Here the search runs over 12 crystals that contain rubidium, seeking an elastic constant C44 of 10.81 GPa within 0.40 GPa. We compute one candidate at a time, with PBE in VASP.

Earlier calculations give the following values of volume per atom for the candidates.

\begin{tabular}{lr}
\hline
candidate & volume per atom (Å³) \\
\hline
RbAu3O2 (P-3m1) & 26.937 \\
Rb2NaCrF6 (Fm-3m) & 15.690 \\
RbKAu2 (Heusler) & 34.786 \\
RbPbI3 (cubic perovskite) & 52.131 \\
Rb2KCrF6 (Fm-3m) & 18.035 \\
CsRbF2 (R-3m) & 26.070 \\
Rb2KScH6 (Fm-3m) & 19.432 \\
RbHgBr3 (cubic perovskite) & 36.026 \\
RbH (rock salt) & 27.663 \\
CsRb3H2Br2 (I4/mmm) & 39.690 \\
CsRbSnI6 (F-43m) & 47.556 \\
Rb2IBr (P4/mmm) & 41.099 \\
\hline
\end{tabular}

In earlier results for crystals that contain rubidium, candidates with a larger volume per atom have mostly had a lower elastic constant C44, which points the search in a useful direction.

Our first choice is RbH. Its elastic constant C44 is 7.93 GPa.

Too low. The next candidate, Rb2KScH6, has a smaller volume per atom (19.432 Å³) and gives 10.57 GPa.

So this crystal is the answer, matching 10.81 GPa closely enough.